r2SCAN-L calculations in VASP are run on 13 crystals that contain oxygen, one at a time, until one shows an effective electron mass of 1.2 mₑ within 0.1 mₑ.

From earlier calculations, the candidates have the following minimum direct gaps:

```
candidate          minimum direct gap (eV)
Sc2CdO4 (R3m)                        2.407
In2Ge2O7 (C2/m)                      2.236
RbAlC2O6 (R-3)                       5.144
CaZnO2 (P-4m2)                       2.003
Sc2ZnO4 (R3m)                        3.196
SbNO (I2_12_12_1)                    1.512
Ti2SiGeO8 (I-4m2)                    2.770
CuScO2 (R-3m)                        2.366
BeO (P4_2/mnm)                       7.655
AsNO (I2_12_12_1)                    3.064
MgSc2O4 (R3m)                        3.455
Li3BiO4 (I-42m)                      1.488
SiGeSn2O8 (I-4m2)                    1.964
```

Earlier results for crystals that contain oxygen show that those with a larger minimum direct gap mostly have a larger effective electron mass. This guides the choice.

We begin with In2Ge2O7. Its effective electron mass comes out as 0.3 mₑ. The value is too low. Moving to a larger minimum direct gap, we take Sc2ZnO4, whose minimum direct gap is 3.196 eV, and obtain 0.8 mₑ. By a linear estimate, the target corresponds to a minimum direct gap of about 3.964 eV. The next candidate is MgSc2O4, nearest at 3.455 eV, which gives 0.8 mₑ. This is too low, so the next candidate has a larger minimum direct gap: RbAlC2O6, at 5.144 eV. It gives 1.5 mₑ. The search is complete without a hit. Its guiding rule, applied to the results, places the minimum direct gap of the wanted crystal between 3.455 eV and 5.144 eV. All untried candidates fall outside this window. The closest value, 1.5 mₑ, was found for RbAlC2O6.